### The biaxial strain in the (001) plane that brings RuO2 (rutile) to a chosen density

Which biaxial strain in the (001) plane puts the density of RuO2 (rutile) at 7.166 g/cm³, allowing 0.010 g/cm³ either way? Runs with PBEsol in the unnamed plane-wave code provide the answer. Runs were possible at a fixed set of values, namely 0, +1, +2 and +3 %.

At +2 %, the first calculation yields 6.997 g/cm³. So far the value is too low. Physics tells us that stretching a crystal usually lowers its density. That points the search toward +1 %. The run there gives 7.078 g/cm³.

Following a straight line through the last two points leads to about -0.1 %. The nearest setting on offer is 0 %, and it yields 7.167 g/cm³. This meets the target closely enough, and the search ends.